Using PBEsol in the unnamed plane-wave code, we go through 11 crystals that contain gallium one at a time, looking for a shear modulus of 43.09 GPa within 3.00 GPa.

From earlier calculations we already know the formation energy of each candidate:

| candidate | structure | formation energy (eV/atom) |
|---|---|---|
| GaFeO3 | R32 | -1.49 |
| NbGaO4 | P2/c | -2.39 |
| GaSb | rock salt | 0.03 |
| GaAlSb2 | P3m1 | -0.11 |
| Al2GaCo3 | P4/mmm | -0.53 |
| Ga5SbAsP3 | R3m | -0.28 |
| LaGaAu | P6_3/mmc | -0.78 |
| Al2Ga4P3N3 | C222 | -0.50 |
| AlGa2Co2 | P-3m1 | -0.35 |
| AlGaInAs3 | Imm2 | -0.30 |
| Sc2GaN3 | P-3m1 | -1.41 |

Among crystals that contain gallium, a higher formation energy mostly goes with a lower shear modulus, according to earlier results. That helps us pick the next candidate. The first candidate, Al2GaCo3, comes out at 109.07 GPa. Too high, so we move to a higher formation energy and try GaSb (0.03 eV/atom), which gives 20.98 GPa. Drawing a straight line through the two latest results, we expect the target near a formation energy of -0.11 eV/atom. We take GaAlSb2 (-0.11 eV/atom) and get 29.17 GPa. Below the target, so we choose AlGa2Co2, whose formation energy of -0.35 eV/atom is lower, and obtain 76.84 GPa. Going by a straight line through the last two points, a formation energy of about -0.18 eV/atom should hit the target. The nearest candidate left is Ga5SbAsP3 (-0.28 eV/atom), giving 41.32 GPa. This crystal meets the target, and we stop after five runs.